**Which of the crystals with the wurtzite structure has the desired minimum direct gap?**

Calculations with LDA (VWN) in FLEUR are used to identify which of 11 crystals with the wurtzite structure reaches a minimum direct gap of 0.9 eV, within 0.1 eV. The candidates are treated one at a time. The crystal structures used here had previously been relaxed with PBE. The table below gives the known mean atomic mass of every candidate.

```
candidate	mean atomic mass (u)
GaN	41.9
AlAs	51.0
ZnS	48.7
ZnTe	96.5
SiGe	50.4
BeSe	44.0
ZnO	40.7
BP	20.9
AlSb	74.4
GaP	50.3
CdSe	95.7
```

For crystals with the wurtzite structure, earlier work suggests a general tendency: where the mean atomic mass is higher, the minimum direct gap is mostly smaller. The search makes use of this.

The first candidate is CdSe, whose minimum direct gap comes out as 0.3 eV. Too low, then. Moving to a lower mean atomic mass leads to AlAs (51.0 u), for which the calculation returns 1.6 eV. A linear estimate from the last two results gives a mean atomic mass of about 75.1 u. AlSb is nearest among those left. Its mean atomic mass is 74.4 u, and it gives 0.8 eV. With this value close to 0.9 eV, the search has found its crystal after three runs.